# A crystal with a set band gap among crystals that contain indium

Target: a band gap of 1.74 eV, within 0.07 eV. Candidates: 9 crystals that contain indium. Method: LDA in CP2K, one candidate per run.

The volume per atom of every candidate is known from earlier calculations:

<table>
<tr><th>candidate</th><th>structure</th><th>volume per atom (Å³)</th></tr>
<tr><td>InAgS2</td><td>P-4m2</td><td>23.27</td></tr>
<tr><td>Sc2AlIn2N5</td><td>Imm2</td><td>11.01</td></tr>
<tr><td>In5Ni2Ag2Bi</td><td>P3m1</td><td>20.15</td></tr>
<tr><td>AlIn3P4</td><td>Amm2</td><td>23.58</td></tr>
<tr><td>NaInO2</td><td>R-3m</td><td>11.96</td></tr>
<tr><td>KInSe2</td><td>I4/mcm</td><td>26.38</td></tr>
<tr><td>ZnAlInO4</td><td>R3m</td><td>10.97</td></tr>
<tr><td>In2GeTe4</td><td>R3m</td><td>28.47</td></tr>
<tr><td>YAl2Ga2InN6</td><td>Cm</td><td>12.48</td></tr>
</table>

The choice draws on earlier results for crystals that contain indium: there, a larger volume per atom usually comes with a smaller band gap. The search starts with ZnAlInO4, which gives 1.85 eV. Since the result lies above the target, NaInO2 comes next, with a larger volume per atom of 11.96 Å³. Its value is 2.10 eV. Against the rule of thumb, NaInO2 lands further from the target. The volume per atom alone does not decide the outcome, and the search continues. A larger volume per atom should lower the result, so In5Ni2Ag2Bi (20.15 Å³) follows and gives 0.00 eV. A linear estimate gives a volume per atom of about 13.36 Å³ for the target. Among those left, YAl2Ga2InN6 with 12.48 Å³ is closest, and its value is 1.69 eV. The search ends here. This crystal meets the target of 1.74 eV.